# Which of the crystals of space group R3m has the wanted effective electron mass

Which of 11 crystals of space group R3m has an effective electron mass of 0.251 mₑ, within 0.010 mₑ? We calculate the effective electron mass for one candidate at a time, using PBEsol in VASP 6.6.1. The table below lists the minimum direct gap of each candidate. These values come from earlier calculations.

| candidate | minimum direct gap (eV) |
|---|---|
| MgBe3HgS5 | 1.37 |
| Mg2Zn2SeS3 | 1.75 |
| Y4GaN5 | 1.41 |
| AlIn4AsP4 | 0.50 |
| Mg3BeSeS3 | 2.53 |
| Ge2SnN4 | 1.01 |
| BaZnTeSe | 0.96 |
| CsLaAsCl | 1.51 |
| Al4GaN5 | 3.15 |
| AlGa2In2N5 | 0.47 |
| MgZnAl3GaO8 | 3.89 |

The choice was guided by earlier results for crystals of space group R3m. In that group, those with a larger minimum direct gap mostly have a larger effective electron mass.

We start with MgZnAl3GaO8. The result is 0.330 mₑ.

The value is too high, so the next crystal needs a smaller minimum direct gap. We try Al4GaN5 (3.15 eV) and get 0.378 mₑ.

With Al4GaN5, we got further from the target. This does not fit the rule of thumb. The minimum direct gap is only part of the story. The search continues. Since the result is too high, we look for a smaller minimum direct gap. Mg3BeSeS3 has 2.53 eV. Its result is 0.252 mₑ.

This is within the tolerance of the target. So this is the crystal we were looking for.